The in-plane stress of AlCuTe2 (I-42d) is to be brought to -2.02 GPa, within 0.20 GPa, by adjusting the biaxial strain in the (100) plane. Each run is a MACE-MPA-0+D3(BJ) calculation in MACE. Calculations are available at the following settings only: -3, -1.5, +1.5 and +3 %.

At +1.5 %, the starting point, the result is 0.92 GPa. The search has so far produced a value that is too high. Because more stretching needs more tensile stress, it proceeds to -1.5 %, where the result is -1.00 GPa. Linear estimation from the last two runs suggests -3.1 %. Taking the nearest available setting, -3 %, one obtains -2.07 GPa. That result lies within the tolerance, and the search is complete.